To identify which of 12 crystals that contain bismuth has a density of 3.059 g/cm³ within 0.300 g/cm³, we calculate the candidates one at a time with PBEsol in GPAW. The following table gives the mean atomic mass of each candidate, available before the search.

```
candidate   structure  mean atomic mass (u)
Na6BiN          P-6m2                 45.12
Cs2CuBiF6      P4/mmm                 65.23
AuBi3      Cu3Au type                205.98
Sr3BiP          Pm-3m                100.56
CuAuSnBi         P3m1                147.05
TaPb2BiO6        Amm2                 90.03
HgPbBi2          P3m1                206.44
NaHf2BiO6      P4/mmm                 68.49
LiBi6Se8          R-3                126.17
FeRuBi2O6        C2/m                 67.09
AgAu2Bi         F-43m                177.70
AlBiO4        P-42_1m                 49.99
```

In earlier results for crystals that contain bismuth, the density is mostly higher where the mean atomic mass is higher. This guides which candidate we examine next.

Starting with AuBi3, we find a density of 12.728 g/cm³.

Being above the target, this points to a crystal with a lower mean atomic mass, and Na6BiN, at 45.12 u, yields 3.109 g/cm³.

With this result, the search finds the crystal that matches the target of 3.059 g/cm³.